Search over strain along [001] under uniaxial stress for a chosen effective electron mass in Mn3O4 (Fdd2)

Search over the strain along [001] under uniaxial stress for Mn3O4 (Fdd2), target effective electron mass 1.392 mₑ, tolerance 0.006 mₑ. Method PBEsol, program Quantum ESPRESSO. Available settings for the runs: -2.4, -1.6, -0.8 and 0 %. No other values can be run.

First run at 0 %: 1.505 mₑ. The starting setting was the end of the available range, and its value was too high. The search can move in one direction only. Next: -1.6 %, giving 1.430 mₑ. A linear estimate gives about -2.41 %. Run at -2.4 %, nearest possible: 1.391 mₑ. The target was 1.392 mₑ, and this result is within tolerance. Done.